This workflow looks for the pressure that brings the lattice parameter c of Zn (hcp) to 4.7657 Å, allowing a deviation of 0.0080 Å, and answers the question with PBE+D3(BJ) calculations in Quantum ESPRESSO. Runs are possible only at the following settings: 0, 2, 4, 6 and 8 GPa.

At 6 GPa, the starting point, the result is 4.6405 Å. The latest result is too low. The next setting is taken from the side indicated by the fact that pressure usually shortens the lattice parameters, so the search proceeds to 4 GPa, where the value is 4.6780 Å. Drawing a straight line through the two most recent results puts the target near −0.7 GPa, so the next run uses the closest available setting, 0 GPa, and obtains 4.7686 Å. This result lies within the tolerance around the target of 4.7657 Å, so the search stops here after three runs.

Taken together, the runs described in this section are summarised below in the order in which they were made.

| pressure (GPa) | c (Å) |
|---|---|
| 6 | 4.6405 |
| 4 | 4.6780 |
| 0 | 4.7686 |